The pressure at which Si2GeN4 (R3m) attains a prescribed band gap

Calculations with r2SCAN, carried out in VASP 6.6.1, are used to find the pressure at which Si2GeN4 (R3m) has a band gap of 3.154 eV, to within 0.010 eV. At settings other than 0, 4, 8 and 16 GPa, no runs could be done.

The search begins at 16 GPa, where the result is 3.389 eV. Since the search began at an end of the range and the result there is too high, only one side of the range is left to examine. The calculation at 4 GPa gives 3.217 eV. By a linear estimate based on the last two runs, the target lies at about -0.4 GPa. The next run is therefore at 0 GPa, with the result 3.155 eV. This result is close enough to the target of 3.154 eV, so the search stops here, after three runs in total.